At which share of Br replaced by I does LiBr (rock salt) reach a Debye temperature of 254.3 K, to within 4.0 K? This is settled by PBEsol calculations run in Quantum ESPRESSO 7.5. We can run at 0, 25, 75 and 100 %, with nothing in between.

First run at 75 %: 219.7 K.
This falls short of the target, but a single result does not fix the direction, so the second calculation is placed at 100 %. It comes out at 208.1 K.
The target should fall at about 0 %, going by a straight line through the last two runs. 0 % is the nearest available choice and gives 278.8 K.
Drawing a straight line through the two latest results puts the target at about 35 %, so 25 % is used as the nearest available setting. Result: 253.3 K.
This meets the tolerance. Search finished.